This section looks for a crystal among 16 crystals that contain lead whose minimum direct gap is 3.079 eV, give or take 0.100 eV. Candidates are calculated one by one with r2SCAN in the unnamed plane-wave code.

The formation energy of every candidate is already known from earlier calculations. The table below collects these values.

| candidate | formation energy (eV/atom) |
|---|---|
| TlPbI3 (Cmcm) | −0.913 |
| ZnPb2Te2Se (I4/mmm) | −0.401 |
| BePbN2 (I-42d) | 0.031 |
| CaTi2PbO6 (P4/mmm) | −2.954 |
| K2PbO3 (Cmcm) | −1.356 |
| Si4GePbN8 (Pm) | −0.589 |
| ZrHfPb2O6 (Pmm2) | −2.727 |
| SrPb3O4 (I4mm) | −1.609 |
| Hf3Pb3N8 (Imm2) | −0.392 |
| CdPbO3 (R-3) | −1.126 |
| SnPb6Te7 (R-3m) | −0.475 |
| MgZn2PbTe4 (P-4m2) | −0.564 |
| Ti3Pb2O8 (C2/m) | −2.708 |
| ZrTiPb2O6 (P4mm) | −2.629 |
| TiSnPb2O6 (Fm-3m) | −2.046 |
| Pb6TeSe3S2 (P2) | −0.634 |

Looking at earlier results for crystals that contain lead, a higher formation energy usually comes with a smaller minimum direct gap. The search makes use of this.

The search opens with SrPb3O4, and its minimum direct gap is 2.557 eV.

Too low, so a lower formation energy is called for. The next choice is TiSnPb2O6, at −2.046 eV/atom, and it yields 3.114 eV.

It therefore matches the target of 3.079 eV, and the search is complete.